Which of these 8 crystals that contain titanium has a density of 5.497 g/cm³, within 0.200 g/cm³? I answered this with MACE-MPA-0 calculations in MACE, one candidate after another.

I already have the mean atomic mass for all candidates, as follows.

| candidate | mean atomic mass (u) |
|---|---|
| TiNb3Al12 (Im-3m) | 40.6 |
| LuTiAl2O6 (P4/mmm) | 37.3 |
| TiCo2PdSi8 (P4/mmm) | 41.4 |
| TiTaGe (P-62m) | 100.5 |
| TiAg2HgO4 (P-3m1) | 66.0 |
| Ti2Zn (P6_3/mmc) | 53.7 |
| BaSrTi2O6 (R3m) | 41.7 |
| TiRu2Sn (Heusler) | 92.2 |

Among crystals that contain titanium, a higher mean atomic mass has mostly gone with a higher density in earlier results, so I let that guide which candidate to try.

My first calculation is for TiTaGe. The result is 10.361 g/cm³. The result is too high. Next is Ti2Zn, whose mean atomic mass is lower at 53.7 u, and it gives 5.510 g/cm³. This crystal meets the target within the tolerance, and I stopped after two runs.